### Adjustment of strain along [001] under uniaxial stress to reach a specified volume per atom for HfTiN (Cmmm)

The strain along [001] under uniaxial stress at which the volume per atom of HfTiN (Cmmm) reaches 14.04 Å³, within 0.01 Å³, is determined from PET-OMat-S calculations performed with UPET. No settings other than 0, +1.2, +2.4 and +3.6 % were available for the calculations.

An initial run at 0 % yields 13.95 Å³.

The current value was too low. Given that stretching a crystal usually gives it more volume, a run at +2.4 % was carried out, and 14.12 Å³ was found.

Linear estimation based on the last two runs gives a setting of about +1.3 %. The run at +1.2 %, the closest available, results in 14.04 Å³.

The target of 14.04 Å³ is thus met within the tolerance, and no further runs were required.